We sought, among 15 crystals that contain niobium, a crystal with a formation energy of −0.350 eV/atom, within 0.060 eV/atom. The formation energy was calculated for one candidate at a time with PET-OMat-S in UPET. Earlier calculations provide the mean nearest-neighbour distance for every candidate. These values are collected in the following table.

| candidate | structure | mean nearest-neighbour distance (Å) |
|---|---|---|
| TiTaNb2Ru8 | R3m | 2.687 |
| Zr2TiNbN2 | Amm2 | 2.164 |
| Nb2W3C2N3 | Pm | 2.207 |
| Nb2VB3 | I4/mmm | 2.212 |
| ZrTi3NbN5 | I4mm | 2.118 |
| Nb3Si | Pm-3n | 2.639 |
| Li2TaNbSe6 | P4/m | 2.628 |
| NbMn2Al | Heusler | 2.602 |
| Cs3NbAl2B3 | P-62m | 2.727 |
| Ta2NbVSe8 | P-1 | 2.548 |
| Hf4NbN5 | Immm | 2.238 |
| Hf4NbC5 | I4/mmm | 2.290 |
| Nb3V3Ru2 | R3m | 2.661 |
| NbAl6Co | C2/m | 2.674 |
| NbAlCo2 | P4/mmm | 2.525 |

Among crystals that contain niobium, a larger mean nearest-neighbour distance has in earlier results mostly gone with a higher formation energy. The selection of candidates was guided accordingly.

The calculation for Cs3NbAl2B3, the first candidate, gives 0.734 eV/atom.

Since the result is too high, a candidate with a smaller mean nearest-neighbour distance was selected, namely Hf4NbC5 (2.290 Å), which gives −0.919 eV/atom.

Being below the target, this result points to a larger mean nearest-neighbour distance. NbAlCo2, with 2.525 Å, was therefore calculated next and gives −0.349 eV/atom.

This crystal is therefore the one sought, and the search ends here.